### Films that contain aluminium: locating a crystal by its electron affinity

The aim is to find, among 9 films that contain aluminium, one with an electron affinity of 4.42 eV (tolerance 0.09 eV). Each candidate is calculated in turn with PBE+D3(BJ) in CP2K 2026.2. Geometries come from an earlier relaxation with LDA. The band gap of each candidate is known from earlier calculations:

| candidate | crystal structure | film | band gap (eV) |
|---|---|---|---|
| AlN(110) | zinc blende | 13.8 Å | 2.7 |
| GaAlAs2(010) | Cm | 4.0 Å | 1.9 |
| Al2O3(0001) | – | 9 Å, Al at the surface | 5.0 |
| Al3GaSbAs3(010) | Cm | 10.2 Å | 0.6 |
| Al3InO6(0001) | – | 9 Å, In at the surface | 2.0 |
| Al4C3(11-20) | R-3m | 8.3 Å | 0.9 |
| La2AlGaO6(11-20) | R-3 | 8.1 Å | 3.3 |
| Al3GaO6(0001) | – | 9 Å, Ga at the surface | 4.0 |
| LuAl3O6(0001) | – | 9 Å, Lu at the surface | 1.2 |

Among films that contain aluminium, a larger band gap has mostly gone with a smaller electron affinity in earlier results, so the search uses that.

I started with La2AlGaO6(11-20). Result: 2.86 eV.

Too low. Moving to a smaller band gap, I ran LuAl3O6(0001) (band gap 1.2 eV) and got 0.59 eV.

The result for LuAl3O6(0001) moved away from the target, against the rule of thumb, so band gap is not the only factor. Since the value is too low, a smaller band gap is needed. Al3GaSbAs3(010), with 0.6 eV, gives 4.47 eV.

This crystal meets the target within the tolerance. Total: three runs.